The task is to identify, from 9 crystals of space group F-43m, a crystal whose density equals 11.35 g/cm³ within 0.30 g/cm³. I proceed candidate by candidate, calculating the density with PBEsol in GPAW.

The table below gives the mean atomic mass of every candidate, which was known before the search began.

| candidate | mean atomic mass (u) |
|---|---|
| Co5N8 | 31 |
| BaTiCuH6 | 28 |
| BaSrHfPbO6 | 71 |
| LuAlNiRe | 112 |
| FePd2Pt | 116 |
| Li2AgSn | 60 |
| Cu6BiPS8 | 55 |
| TiTaAlMo | 88 |
| AlCuPtRh | 97 |

For crystals of space group F-43m, previous results indicate that the density is mostly higher when the mean atomic mass is higher. This tells me which candidate to take next. For Co5N8, the first candidate, I obtain 5.47 g/cm³. The result is below the target. Moving to a higher mean atomic mass, I took TiTaAlMo, at 88 u, which gives 9.12 g/cm³. Since the value falls short of the target, the next candidate should have a higher mean atomic mass. I chose LuAlNiRe (112 u) and obtained 12.04 g/cm³. From the last two results, a linear estimate gives a mean atomic mass of about 106 u for the target. The candidate left with the closest mean atomic mass is AlCuPtRh (97 u), and it gives 11.70 g/cm³. In all, I made four runs in this search. On the evidence of those runs and of the rule by which candidates were chosen, the crystal I was seeking should have a mean atomic mass between 88 u and 97 u, but no candidate left untried lies in that interval. The closest value among my results was 11.70 g/cm³, obtained for AlCuPtRh.